We determine the pressure at which H3C8NOF2 (P2_1/c) attains a band gap of 0.863 eV to within 0.005 eV, using LDA in GPAW. All structures had been relaxed with r2SCAN+D3(BJ) prior to these calculations. No setting other than 0, 2, 4 and 6 GPa can be sampled.

The first run, at 0 GPa, gives 0.926 eV. The first run used a setting at one end of the available range and gave a value above the target, so only settings on one side remain. The next run, at 4 GPa, gives 0.862 eV. With 0.862 eV at 4 GPa, the target is reached. In total, two runs were needed.